### A crystal with a prescribed minimum direct gap from among crystals that contain zinc

The question here is which of 14 crystals that contain zinc has a minimum direct gap of 3.116 eV, to within 0.100 eV. I calculated the minimum direct gap of the candidates one after another with PBE, using CP2K. I took the crystal structures from earlier relaxations performed with PBEsol.

For all candidates the mean atomic mass is available beforehand. I list it in the following table.

| candidate | structure | mean atomic mass (u) |
|---|---|---|
| Mg4ZnCdAs4 | Pm | 57.5 |
| LiZn3SbO6 | R-3c | 38.3 |
| MgZn7Te8 | Pm | 93.9 |
| TiZnO3 | R-3 | 32.2 |
| Zn6Te5Se | P3m1 | 92.4 |
| Zn5Te3Se2 | R3m | 86.8 |
| MgHf2ZnO6 | R3 | 54.3 |
| CdZnS2 | P3m1 | 60.5 |
| Zn3CdO4 | Pm | 46.6 |
| Zn2CdS3 | P3m1 | 56.6 |
| MgZnO2 | R-3m | 30.4 |
| ScZn2Al3O8 | R-3m | 27.5 |
| ZnIn2S4 | spinel | 60.5 |
| Sr2Zn3As2O2 | I4/mmm | 61.5 |

Earlier results for crystals that contain zinc show that those with a higher mean atomic mass mostly have a smaller minimum direct gap. I used this trend to guide the choice of candidates. My first calculation was for Mg4ZnCdAs4, giving 0.522 eV. With the result too low, I selected ScZn2Al3O8, which has a lower mean atomic mass of 27.5 u. It yielded 3.687 eV. A linear estimate from the last two results places the target near a mean atomic mass of 32.9 u. The nearest remaining candidate is TiZnO3, with 32.2 u, which gave 3.101 eV. This crystal is therefore the one I was looking for.